Reaching a set minimum direct gap in SiC (P6_3mc) by changing the biaxial strain in the (0001) plane

Target: a minimum direct gap of 3.259 eV for SiC (P6_3mc), with a tolerance of 0.010 eV. We vary the biaxial strain in the (0001) plane and calculate each case with LDA in Quantum ESPRESSO 7.5. Only -4.5, -3, -1.5 and 0 % are possible settings for a run here.

Starting from 0 %, we obtain 3.315 eV.

The first run used an end of the available range and gave a value above the target. Only settings on one side remain, so -3 % is run next. It gives 3.157 eV.

From the last two runs, a straight line gives about -1.1 %. Closest available is -1.5 %, which gives 3.252 eV.

That is inside the tolerance. No further runs are needed.